### Biaxial strain in the (110) plane as a route to a target band gap in CaO (rock salt)

At which biaxial strain in the (110) plane does the band gap of CaO (rock salt) reach 3.54 eV, within 0.02 eV? Calculations with PBEsol in CP2K answer this. Only -3.6, -2.4, -1.2 and 0 % are possible as settings for the runs.

The search starts at 0 %. The result is 3.69 eV. The first run used a setting at one end of the range, and its result was too high. Only settings on one side of it remain. The next run uses -2.4 % and gives 3.57 eV. The change was in the right direction but too small. Continuing to -3.6 % gives 3.49 eV. Among the available settings, none hits the target. The results for -3.6 % and -2.4 % bracket 3.54 eV, and these two settings are neighbours. The better of them is -2.4 %, with 3.57 eV. By linear interpolation, the target would be reached at roughly -2.8 %.